Searching crystals that contain molybdenum for a chosen maximum atomic spin moment

This search goes through 12 crystals that contain molybdenum to find one with a maximum atomic spin moment of 0.908 μB, within 0.090 μB. Candidates are calculated one by one with WC, using FLEUR. All structures had first been relaxed with PBEsol. The properties were then calculated with another method.

Each candidate's density of states near the Fermi level is known from earlier calculations. The values are:

```
candidate      structure  DOS within 0.2 eV of the Fermi level (states/eV per atom)
FeMoB2            Pmc2_1                                                      0.628
Ag6Mo              Fm-3m                                                      0.512
TiMoTe4           P4/mmm                                                      1.126
Al6WMo              C2/m                                                      0.532
InFeCuMo            P4mm                                                      0.800
MnMoAsP             P3m1                                                      0.590
CoMoSi      half-Heusler                                                      1.500
MoO2            P4_2/mnm                                                      0.506
CoNi2PtMo4        P4/mmm                                                      0.795
Li7Mo              Fm-3m                                                      0.475
Ti2CoMo           P4/mmm                                                      0.978
TaCo2Ru2Mo          Imm2                                                      1.494
```

Earlier results for crystals that contain molybdenum show that those with a higher density of states near the Fermi level mostly have a smaller maximum atomic spin moment. This rule guides the choice of the next candidate.

First, Li7Mo is calculated. The result is a maximum atomic spin moment of 2.512 μB. Too high. Following the rule of thumb, we pick TiMoTe4, with a higher density of states near the Fermi level of 1.126 states/eV per atom. The result is 1.273 μB. The value exceeds the target, so a crystal with a higher density of states near the Fermi level comes next. For TaCo2Ru2Mo, with 1.494 states/eV per atom, the result is 0.315 μB. The search stops after three runs without a result. According to the results so far and the guiding rule, the density of states near the Fermi level of the wanted crystal should lie between 1.126 states/eV per atom and 1.494 states/eV per atom. No candidate left untried lies within this interval. The closest value came from TiMoTe4: 1.273 μB.